### Target band gap among crystals that contain germanium

Among 11 crystals that contain germanium, one with a band gap of 1.33 eV ± 0.09 eV is to be found. PBEsol+D3(BJ) calculations in VASP are made for one candidate at a time. The crystal structures had been relaxed with PBE before these calculations.

Known values of mean atomic mass for all candidates are given in the following table.

```
candidate,mean atomic mass (u)
Li2CdSiGe2 (R3m),50
Zn2AuGe2 (Ccc2),95
In2SiGeO7 (Cm),40
GeSnO4 (P2),43
Si2GeSn3O12 (P2),38
SiGe2SnO8 (P2/m),35
Si2Ge2SnC (Cm),55
K2Ge2CS (P3m1),45
Si2Ge2SnC (Imm2),55
SiGe2Sn3O12 (P2),40
SiGeC14 (Imm2),17
```

Earlier results for crystals that contain germanium show that those with a higher mean atomic mass mostly have a smaller band gap. This was used to guide the choice of candidates.

For Zn2AuGe2, the first candidate, a band gap of 0.00 eV is calculated.

With the result below the target, Si2Ge2SnC (Cm) is calculated next, as its mean atomic mass of 55 u is lower. This yields 0.00 eV.

Too low a value is found, so the search moves to a lower mean atomic mass. For SiGe2SnO8, with 35 u, 1.39 eV is obtained.

This crystal is therefore the one that was sought, and the search ends after three runs.